### HfSnTeSe3 (Cm): setting the mean nearest-neighbour distance by varying the biaxial strain in the (100) plane

The question is at which biaxial strain in the (100) plane the mean nearest-neighbour distance of HfSnTeSe3 (Cm) reaches 2.735 Å, within 0.001 Å. This is answered by calculations with PBE+D3(BJ) in GPAW. It should be kept in mind that calculations are possible at 0, +1, +2 and +3 % and at no other settings.

The first run, at +3 %, gives 2.740 Å.

The value so far is too high. Since stretching a crystal usually moves its atoms apart, the next run uses +1 %, which gives 2.728 Å.

A straight line through the last two runs reaches the target at about +2.2 %. The nearest available setting is +2 %, which gives 2.735 Å.

With this, the tolerance is satisfied and the search was stopped.

The table below lists every run mentioned above, in the sequence in which the runs were made.

```
strain (%)  mean nearest-neighbour distance (Å)
3                                         2.740
1                                         2.728
2                                         2.735
```